Calculations with PBE in the unnamed plane-wave code are used to find at which share of Li replaced by Na the density of Li3TlTe3 (Pm-3m) comes to 4.339 g/cm³, within 0.010 g/cm³. Runs could be performed at 0, 33.3, 66.7 and 100 % and at no other settings.

At 66.7 %, the first run yields 4.416 g/cm³. The value exceeds the target, and with only one run the direction is unknown. A second run at 33.3 % gives 4.509 g/cm³. A straight line through the last two runs reaches the target at about 94 %. The nearest available setting is 100 %, which gives 4.333 g/cm³. Since this is within the tolerance of the target value, the search was complete after three runs.